A target ionisation energy among films that contain silicon

Among 9 films that contain silicon, the task is to find a crystal whose ionisation energy is 5.1 eV to within 0.1 eV. The ionisation energy is calculated with PBE, in the unnamed code, candidate by candidate. Below is the band gap of each candidate, taken from earlier calculations.

```json
[
  {"candidate": "Si3Ge4Sn2C(010)", "crystal structure": "Cm", "film": "3.9 Å", "band gap (eV)": 0.7},
  {"candidate": "SiC(10-10)", "crystal structure": "wurtzite", "film": "21.4 Å, H-capped", "band gap (eV)": 2.5},
  {"candidate": "Al4SiC2(11-20)", "crystal structure": "–", "film": "7 Å, Si at the surface", "band gap (eV)": 0.3},
  {"candidate": "Al8SiGeC4(11-20)", "crystal structure": "–", "film": "7 Å, Ge at the surface", "band gap (eV)": 0.3},
  {"candidate": "SiGe4Sn(11-20)", "crystal structure": "P3m1", "film": "8.3 Å, H-capped", "band gap (eV)": 0.9},
  {"candidate": "SiO2(100)", "crystal structure": "rutile", "film": "10.6 Å", "band gap (eV)": 4.6},
  {"candidate": "Si5Sn(11-20)", "crystal structure": "P3m1", "film": "4.0 Å, H-capped", "band gap (eV)": 2.1},
  {"candidate": "Si2GeSn(11-20)", "crystal structure": "P3m1", "film": "6.2 Å, H-capped", "band gap (eV)": 2.0},
  {"candidate": "SiGe3(11-20)", "crystal structure": "R3m", "film": "6.0 Å, H-capped", "band gap (eV)": 1.3}
]
```

Earlier results for films that contain silicon show that those with a larger band gap mostly have a higher ionisation energy, which guides the choice. A first calculation, for SiGe4Sn(11-20), gives 4.5 eV. As the value is below the target, Si2GeSn(11-20) is chosen next for its larger band gap of 2.0 eV. It yields 5.1 eV. The search ends with this crystal, which meets the target after two runs.